### Screening of point defects in crystals that contain hafnium by change in volume per atom

From a set of 9 point defects in crystals that contain hafnium, a crystal with a change in volume per atom of 0.60 %, allowing a deviation of 0.10 %, is to be found. Each candidate is calculated individually in VASP 6.6.1 at the PBE+D3(BJ) level. The distance to the site's neighbours of each candidate, known from earlier calculations, is listed below.

| candidate | crystal structure | defect | mean distance to neighbours (Å) |
|---|---|---|---|
| HfSnS4 | P-3m1 | Ti-doped, cell of 24 atoms | 2.4630 |
| HfSn3S8 | P2/m | 6.25% As | 2.7437 |
| Hf3TeSe3S2 | P3m1 | As-doped, cell of 36 atoms | 2.6583 |
| HfTiTe2Se2 | P3m1 | 12.5% As | 2.6175 |
| HfSnSe2S2 | P3m1 | Bi-doped, cell of 24 atoms | 2.7641 |
| HfSnTeSe3 | P3m1 | 8.33% Cl | 2.8079 |
| HfSeS | P3m1 | Te-doped, cell of 36 atoms | 2.8684 |
| HfPtSe3S | P3m1 | I-doped, cell of 24 atoms | 2.6987 |
| ZrHfTe2S2 | Pm | 25% As | 2.6295 |

Among point defects in crystals that contain hafnium, earlier results show that the change in volume per atom is mostly larger where the distance to the site's neighbours is larger. The candidates are chosen with this in mind.

The search starts with ZrHfTe2S2 with 25% As, which gives -1.17 %.

This result is below the target, so a crystal with a larger distance to the site's neighbours is taken next: HfSnTeSe3 with 8.33% Cl, whose distance to the site's neighbours is 2.8079 Å. It gives 0.67 %.

This is within the tolerance around the target of 0.60 %, so this crystal is the one sought. The search is ended after two runs.